The shear strain between [100] and [010] giving Ge4TeSe2S (Pm) a band gap of 1.085 eV (within 0.004 eV) is sought. Each run uses HSE06@PBE in GPAW. Relaxation was done separately, with rev-vdW-DF2. Runs are available only at 0, +1.12, +2.25 and +3.38 %.

At +1.12 %: 1.073 eV. Low by more than the tolerance. Second point at +3.38 %: 0.991 eV. Wrong direction. Next at 0 %, on the other side: 1.082 eV. That meets the tolerance. No further runs needed.